The electron affinity of films that contain zinc: a search for a target value

Calculations with PBEsol in Quantum ESPRESSO 7.5 are used to search 9 films that contain zinc. The target is an electron affinity of 3.8 eV, with a tolerance of 0.1 eV. One candidate is calculated at a time.

We begin with known results. Earlier calculations provide the band gap of each candidate, as listed below.

```
candidate        crystal structure    film  band gap (eV)
MgZn2Te2Se(100)               Imm2   6.4 Å           1.70
ZnHg2Te2S(010)                Imm2   8.8 Å           0.48
MgZn2Se3(010)                 Imm2  12.2 Å           1.96
ZnS(110)               zinc blende   7.6 Å           2.47
MgZn3S4(100)                Pmn2_1   3.8 Å           3.18
Zn2SeS(100)                 Pmn2_1   3.9 Å           2.95
ZnHgSeS(11-20)                 R3m  12.2 Å           0.90
MgZn3O4(11-20)                 R3m   6.5 Å           1.69
ZnHgSe2(10-10)              P6_3mc   3.6 Å           0.91
```

For films that contain zinc, earlier results indicate that the band gap and the electron affinity tend to move in opposite directions. This informs which candidate to try. A first calculation, for MgZn3S4(100), gives an electron affinity of 3.2 eV. This is too low. The next candidate should have a smaller band gap. We take MgZn2Se3(010), with a band gap of 1.96 eV. It gives 4.1 eV. A straight line through the last two results puts the target at a band gap of about 2.37 eV. Of the remaining candidates, ZnS(110) comes nearest, at 2.47 eV. It gives 3.6 eV. This search closes without a result after three runs. Its guiding rule and the values found so far point to a band gap above 1.96 eV and below 2.47 eV. No candidate left untried lies in that window. The best approach was 3.6 eV, for ZnS(110).